**Screening crystals that contain molybdenum for a target maximum zone-centre phonon frequency without LO shift**

Task: find which of 13 crystals that contain molybdenum has a maximum zone-centre phonon frequency without LO shift of 1241.4 cm⁻¹, within 30.0 cm⁻¹. The maximum zone-centre phonon frequency without LO shift is calculated for one candidate at a time, with PET-OMat-S in UPET. The candidates and their mean nearest-neighbour distance, as found in earlier calculations, are as follows.

| candidate | structure | mean nearest-neighbour distance (Å) |
|---|---|---|
| MoN | WC type | 2.187 |
| MoP2O8 | Pnnm | 1.572 |
| HfTi2MoC4 | P2/m | 2.185 |
| Re5Mo3 | P4/mmm | 2.696 |
| Ag6MoSiO8 | R3 | 1.893 |
| NbCo6Mo | P4/mmm | 2.526 |
| Ta3WMo3 | R3m | 2.748 |
| TaMoN | P3m1 | 2.151 |
| NiRu2Mo | P2/m | 2.557 |
| Mn3PdIrMo3 | Pm | 2.536 |
| ReMoO6 | P4mm | 1.838 |
| Al2RhMo | P4/mmm | 2.663 |
| RuMoTe2Se2 | P2/m | 2.565 |

Earlier results for crystals that contain molybdenum show that a larger mean nearest-neighbour distance mostly goes with a lower maximum zone-centre phonon frequency without LO shift. This guides the choice. We start with Mn3PdIrMo3. Result: 267.5 cm⁻¹. Too low. Next is a crystal with a smaller mean nearest-neighbour distance: MoP2O8, at 1.572 Å. It gives 1223.5 cm⁻¹. This is the crystal that was looked for. The search ends after two runs.